The aim is to locate the share of Pt replaced by Ir for which the Young's modulus of Pt (fcc) comes to 96.0 GPa within 30.0 GPa, using PET-OMAD-S in UPET. The calculations can only be done at 0, 25, 50, 75 and 100 %, not at values in between.

A first calculation at 75 % comes out at 495.2 GPa. That is higher than wanted. To find out in which direction to move, a second run was done at 100 %, with the result 637.1 GPa. From a straight line through the last two runs, the target should be met at around 5 %. The closest setting is 0 %, and it gives 113.3 GPa. The result is within the tolerance, which ends the search after three runs.

Here is the full list of runs, in the same order as I went through them above.

| share replaced (%) | Young's modulus (GPa) |
|---|---|
| 75 | 495.2 |
| 100 | 637.1 |
| 0 | 113.3 |